Problem: at which pressure does the lattice parameter c of SiO2 (P3_221) reach 5.242 Å, within 0.010 Å? Calculations with PBEsol in Quantum ESPRESSO answer this. The calculations are restricted to the settings 0, 4, 8 and 16 GPa.

First run: 0 GPa, result 5.435 Å. The current result is too high. It is known that pressure usually shortens the lattice parameters. The search therefore moves to 8 GPa, which yields 5.236 Å.

The result lies within the tolerance, and the search stops here, after two runs. By interpolation between the runs, 5.242 Å lies at about 7.76 GPa.